The task is to find, among 11 crystals with the Heusler structure, one with a lattice parameter a of 6.040 Å within 0.060 Å. Candidates are calculated one by one with PBEsol in SIESTA.

The mean atomic mass of each candidate is already known:

```
candidate  mean atomic mass (u)
TiAlNi2                   48.06
BeGaPt2                  117.22
MgCdAg2                   88.11
ZrGaNi2                   69.58
LiCu2Ge                   51.67
LiTl2Bi                  156.17
ScGaNi2                   58.02
Mg2AgAu                   88.36
KGa2In                    73.34
Al2CoRu                   53.49
LiSc2Pt                   72.98
```

For crystals with the Heusler structure, earlier results link a higher mean atomic mass to a larger lattice parameter a in most cases. The choice of the next candidate follows this trend.

First comes LiCu2Ge. Its lattice parameter a is 5.815 Å. The value is too low. With a higher mean atomic mass of 58.02 u, ScGaNi2 is next and gives 5.954 Å. The result is too low. A crystal with a higher mean atomic mass follows, LiSc2Pt at 72.98 u, and gives 6.523 Å. The value is too high. With a lower mean atomic mass of 69.58 u, ZrGaNi2 is next and gives 6.034 Å. This is the crystal that was looked for, and the search stops here.